Among 10 crystals that contain gallium, a crystal with a formation energy of -0.5042 eV/atom is sought, within a tolerance of 0.0400 eV/atom. Each candidate is calculated in turn, with PBE in GPAW.

Earlier calculations provide the mean nearest-neighbour distance for every candidate, as given in the following table.

```
candidate       structure  mean nearest-neighbour distance (Å)
ScGaCu2O4           P-3m1                                1.918
GaCd2CuS4              Cm                                2.380
LiGa2AgSi2          P-3m1                                2.595
GaSb             wurtzite                                2.687
Al2Ga2InSb2As3         Cm                                2.545
GaCuTeSe               Cc                                2.493
Al3Ga3Bi2Sb3As         Cm                                2.624
ScGaN2               P3m1                                2.023
GaInAsP              P3m1                                2.474
MnGa2Mo            P2_1/m                                2.586
```

The choice is guided by a trend seen in earlier results for crystals that contain gallium: where the mean nearest-neighbour distance is larger, the formation energy is mostly higher as well.

1. The first calculation, for ScGaCu2O4, yielded -1.8163 eV/atom.
2. Too low. Following the rule of thumb, Al2Ga2InSb2As3 was chosen next for its larger mean nearest-neighbour distance of 2.545 Å, and it gave -0.2750 eV/atom.
3. The straight line through the two latest results met the target at a mean nearest-neighbour distance of about 2.452 Å, and GaInAsP, at 2.474 Å, was the nearest candidate left. It gave -0.2949 eV/atom.
4. The value lies above the target. The next calculation was for GaCd2CuS4, which has a smaller mean nearest-neighbour distance (2.380 Å), and the result was -0.5655 eV/atom.

After four runs, no crystal meeting the condition has been found. The results and the search rule together place the mean nearest-neighbour distance of the wanted crystal between 2.380 Å and 2.474 Å, a range that no remaining candidate occupies. Nearest to the target of -0.5042 eV/atom was GaCd2CuS4, with -0.5655 eV/atom.